This page records a search among 14 crystals that contain tungsten for an elastic constant C12 of 146.6 GPa, with a tolerance of 7.0 GPa. Each candidate is calculated in turn with PBE in SIESTA.

Earlier calculations give the following formation energies for the candidates.

| candidate | formation energy (eV/atom) |
|---|---|
| WO3 (P6/mmm) | -2.2040 |
| WS3 (ReO3 type) | -0.0663 |
| NiW (R-3m) | 0.2412 |
| TiAl6W (P4/mmm) | -0.2799 |
| WO3 (ReO3 type) | -2.1531 |
| WP (WC type) | -0.3913 |
| W3P2C (R32) | -0.1445 |
| WMoCO (P3m1) | -0.3274 |
| NbW (CsCl type) | -0.0451 |
| AgWO3 (cubic perovskite) | -1.4588 |
| LiWO3 (R-3c) | -2.2386 |
| WN (WC type) | -0.2730 |
| CoRu2W (P4/mmm) | -0.0114 |
| WAs (I4_1md) | 0.2551 |

In earlier work on crystals that contain tungsten, the elastic constant C12 has generally been higher where the formation energy is higher, so we pick candidates with that in mind.

We start with WO3 (P6/mmm), which gives 86.5 GPa.

The value falls short of the target, which points to a higher formation energy. The next candidate is AgWO3, with -1.4588 eV/atom, giving 124.2 GPa.

This is below the target, so we move to a crystal with a higher formation energy, namely WP (-0.3913 eV/atom), which gives 132.2 GPa.

Too low, then, so we look for a higher formation energy and pick WN (-0.2730 eV/atom). The result is 192.7 GPa.

Too high, then, so we look for a lower formation energy and pick WMoCO (-0.3274 eV/atom). The result is 150.3 GPa.

This is the crystal we were looking for, so the search ends here.